# Tuning the band gap of RbNaO (P4/nmm) through the pressure

The aim of this part of the work was to locate the pressure for which the band gap of RbNaO (P4/nmm) equals 1.14 eV within a tolerance of 0.04 eV. The calculations were carried out with PBEsol in Quantum ESPRESSO 7.5. Since runs are possible only at 0, 1.5, 3 and 6 GPa, the answer is restricted to these values.

At 0 GPa, the initial run gives 0.87 eV.

With the first run at the edge of the range giving too low a value, the search could continue in one direction only, and the run at 3 GPa then gave 1.32 eV.

A straight line through the last two results reaches the target at about 1.8 GPa. The nearest available setting is 1.5 GPa, which gives 1.12 eV.

The result is thus within the tolerance, and the search concluded after three runs in total.

The following table reports each of these runs in turn, following the order in which they were performed.

```
pressure (GPa),band gap (eV)
0,0.87
3,1.32
1.5,1.12
```